### Searching among crystals of space group Pmm2 that contain oxygen for a target formation energy

Which of these 13 crystals of space group Pmm2 that contain oxygen has a formation energy of -1.58 eV/atom, within 0.06 eV/atom? We calculate the formation energy with r2SCAN+rVV10 in VASP 6.6.1, one candidate at a time. The table below lists the volume per atom of each candidate, taken from earlier calculations.

| candidate | volume per atom (Å³) |
|---|---|
| Cr2SBr2O | 20.210 |
| MgGe3Sn2O6 | 15.285 |
| MgGe4SnO6 | 14.794 |
| TlMo2BiO6 | 13.033 |
| Cr2SCl2O | 18.125 |
| MgGeSn4O6 | 16.539 |
| WMo3O8 | 11.285 |
| MgGe5O6 | 14.287 |
| NbPb2BiO6 | 16.567 |
| Ga2TeI2O | 25.252 |
| Ba2TaBiO6 | 17.305 |
| ScTaSn2O6 | 13.622 |
| Cr2SI2O | 23.198 |

We can use what is known about crystals of space group Pmm2 that contain oxygen. In earlier results, those with a larger volume per atom mostly had a higher formation energy, and we choose the next candidate accordingly.

Our first calculation is for Cr2SBr2O, with a result of -1.34 eV/atom.

The result is above the target, so the next candidate should have a smaller volume per atom. We take Cr2SCl2O, whose volume per atom is 18.125 Å³, and get -1.47 eV/atom.

From the last two results, a straight line suggests a volume per atom of roughly 16.361 Å³. Among the candidates still open, MgGeSn4O6 is closest with 16.539 Å³. It gives -1.57 eV/atom.

That is within the tolerance, so this crystal is the one we wanted.